**Finding the pressure that gives a target band gap for PH2SeC8F3 (P-1)**

Calculations with rVV10 in the unnamed code were used to find the pressure at which the band gap of PH2SeC8F3 (P-1) is 1.10 eV, within 0.03 eV. The setting can only take the values 0, 1.5, 3 and 6 GPa.

I began at 0 GPa and got 1.29 eV. Too high at the extreme setting means the remaining settings are all on one side. The next run uses 3 GPa and returns 0.98 eV. Fitting a line through the last two results puts the target near 1.8 GPa. I ran the nearest setting, 1.5 GPa: 1.11 eV. This meets the target within the tolerance. Total: three runs.